# The maximum atomic spin moment of crystals that contain gold: finding a suitable crystal

Among 14 crystals that contain gold, we seek one whose maximum atomic spin moment is 1.33 μB, to within 0.10 μB. Each candidate is calculated in turn with PBEsol, using SIESTA.

We begin from the values of density of states near the Fermi level found in earlier calculations, which are given for each candidate in the table.

```
candidate,DOS within 0.2 eV of the Fermi level (states/eV per atom)
MnAuP (P-62m),0.8
MnAu2Sn (Heusler),0.3
Ni3Au (R-3m),1.5
SrMnAuAs2 (I-4m2),0.2
NiAu (WC type),1.4
In2CoAu (P3m1),0.9
Mn3Zn2Au (Cmmm),0.8
VAuSeO (Pmm2),0.6
Au7Mo (Fm-3m),0.5
MnAu5 (Cmmm),0.4
CoAu2Pd3Sn2 (Pmm2),0.7
MnAu4 (I4/m),0.3
Mn2CoAu (P4/mmm),0.5
NiAuPd2 (P3m1),1.4
```

Since earlier results for crystals that contain gold show that a higher density of states near the Fermi level mostly accompanies a smaller maximum atomic spin moment, we let the density of states near the Fermi level guide the choice.

The search starts at NiAu, whose calculated maximum atomic spin moment is 0.40 μB. This is too low, so a crystal with a lower density of states near the Fermi level is taken next: In2CoAu, with a density of states near the Fermi level of 0.9 states/eV per atom. It gives 1.33 μB. This crystal is therefore the one sought, and the search ends here.